This entry determines the strain along [1-100] under uniaxial stress at which the volume per atom of WMoSeS3 (P3m1) reaches 18.288 Å³, within 0.030 Å³, using PET-OMat-S+D3(BJ) calculations in UPET 0.3.1. The data cover the settings -3, -1.5, 0, +1.5 and +3 % and no others.

The first run, at -3 %, gives 17.786 Å³.

Given that stretching a crystal usually gives it more volume, and that the present result is too low, the search continues with -1.5 %. The value there is 17.955 Å³.

On a straight line through the previous two results the target falls at about +1.5 %. Running at +1.5 %, the nearest setting, gives 18.282 Å³.

With that, the result lies within the tolerance, and the search stops after three runs.

The runs described above are listed below in the order in which they were made.

| strain (%) | volume per atom (Å³) |
|---|---|
| -3 | 17.786 |
| -1.5 | 17.955 |
| 1.5 | 18.282 |